### Films that contain phosphorus with a desired electron affinity

The target is an electron affinity of 3.059 eV within 0.070 eV. Candidates are 12 films that contain phosphorus, calculated successively with PBEsol in the unnamed code. From earlier calculations, the candidates have the following band gaps:

```
candidate             crystal structure                   film  band gap (eV)
Ba4P2O(110)                        Cmce                 16.2 Å           1.06
AlGa4P2N3(11-20)                    R3m                  6.8 Å           1.27
AlGaIn2P4(010)                       Cm                  6.0 Å           0.50
SbPO4(010)                       P2_1/m                  7.3 Å           3.91
Ga4SbAsP2(010)                       Cm                  4.0 Å           1.52
In3SbAsP(100)                      Imm2                  4.4 Å           0.98
In2AsP(11-20)                       R3m                 10.6 Å           0.86
GaInP2(11-20)                      P3m1                 10.0 Å           1.35
Sc5Al5In10P4N16(010)                  –  8 Å, P at the surface           1.19
NiP2(001)                          Pa-3                  5.4 Å           0.20
Al2In2P3N(11-20)                   P3m1                  3.8 Å           2.02
CdPbAsP(010)                         Cc                  8.6 Å           0.45
```

For films that contain phosphorus, earlier results link a larger band gap mostly to a smaller electron affinity. This guides the selection.

We start with In2AsP(11-20), whose electron affinity comes out as 4.159 eV.

To lower the result, the next candidate has a larger band gap: Al2In2P3N(11-20) at 2.02 eV, yielding 3.610 eV.

Too high. A larger band gap is needed, so SbPO4(010) (band gap 3.91 eV) is calculated, giving 3.015 eV.

This crystal fulfils the requirement, and the search is complete after three runs.